**Biaxial strain in the (111) plane as a control on the band gap of AgCl (rock salt)**

The task is to find the biaxial strain in the (111) plane at which AgCl (rock salt) has a band gap of 0.679 eV, to within 0.006 eV. The calculations use PBEsol in FLEUR. The crystal structures were relaxed with PBE before these calculations. Only the settings -3, -2, -1 and 0 % are available for runs.

The search begins at -3 %, with a result of 0.663 eV. The first result, taken at an end of the range, was too low. This leaves only one direction open. Running with -1 % gives 0.719 eV. Fitting a straight line to the last two results puts the target near -2.4 %. The run at -2 %, the nearest setting, gives 0.692 eV. Both neighbouring settings, -3 % and -2 %, miss the tolerance, although the target of 0.679 eV lies between their results. The search therefore reports -2 % as the closest, with 0.692 eV. Interpolating linearly between the two results gives an estimate of about -2.4 %.